The question for this entry: at which share of N replaced by P does the lattice parameter c of TaW2CN2 (Cm) reach 5.874 Å, within 0.006 Å? We answer it with PBE calculations in Quantum ESPRESSO. The setup allows runs at 0, 8.33, 16.67 and 25 % and at nothing in between.

Our first setting is 0 %. It gives 5.825 Å. With the first run at an end of the range and its value too low, there is just one side left to search. Next in line is 8.33 %, giving 5.870 Å. This is close enough to the target of 5.874 Å, and the search stops after two runs.